Selecting, from crystals of the WC type, a crystal of given elastic constant C12

Calculations with PET-OMAD-S in UPET 0.3.1 are used to find, among 11 crystals of the WC type, a crystal with an elastic constant C12 of 131 GPa, within 5 GPa. The candidates are treated one at a time. For each candidate, the formation energy has been determined in previous calculations, as summarised in the table below.

\begin{tabular}{lr}
\hline
candidate & formation energy (eV/atom) \\
\hline
TiS & -1.66 \\
MoN & -0.53 \\
TaN & -1.36 \\
WC & -0.24 \\
LiIr & -0.18 \\
CuRu & 0.32 \\
TaP & -1.01 \\
NbC & -0.25 \\
CuIr & 0.10 \\
NbAs & -0.74 \\
TaC & -0.25 \\
\hline
\end{tabular}

For crystals of the WC type, previous results suggest that the formation energy and the elastic constant C12 tend to rise together: those with a higher formation energy mostly have a higher elastic constant C12. This serves as a guide in the present search.

For LiIr, the first crystal considered, the elastic constant C12 comes out as 203 GPa. Since the result exceeds the target, the next candidate is chosen with a lower formation energy. This is TaN, with a formation energy of −1.36 eV/atom, and its calculation yields 182 GPa. This value is too high, so a crystal with a lower formation energy is considered next: TiS, whose formation energy is −1.66 eV/atom. It gives 66 GPa. After three runs, the search ends without a match. The results so far, read together with the rule that guided the search, place the wanted crystal at a formation energy between −1.66 eV/atom and −1.36 eV/atom. However, none of the remaining candidates falls within this interval. The closest result was that of TaN, at 182 GPa, against a target of 131 GPa.